## Locating the share of In replaced by Al at which In6SbAs4P (Cm) attains a prescribed Debye temperature

This section follows a search for the share of In replaced by Al that gives In6SbAs4P (Cm) a Debye temperature of 293.3 K, within 7.0 K, the Debye temperature being calculated with PBEsol in the unnamed code. It should be kept in mind that the available settings are restricted to 0, 33.3, 50, 83.3 and 100 %, and no calculation can be performed between or beyond them.

The first run, at 0 %, gives 230.9 K. Since the first run used a boundary setting and fell short of the target, there was no choice about the direction in which to proceed. The following run, with 50 %, gave 289.4 K. This lies within the tolerance, and the search ends here.